Calculations with PBEsol in Quantum ESPRESSO were used to find at which pressure the shear modulus of ZnO (zinc blende) came to 30 GPa, within 1 GPa. The runs were restricted to the following settings: 0, 3, 6, 9 and 12 GPa.

Starting at 3 GPa, the calculation returned 36 GPa. Because the value was too high and the direction of change was not yet known, 6 GPa was tried next, with a result of 33 GPa. A linear estimate from the last two runs gave about 9.0 GPa, and the calculation was therefore made at 9 GPa, the nearest setting, yielding 30 GPa. This was within the tolerance, and the search ended.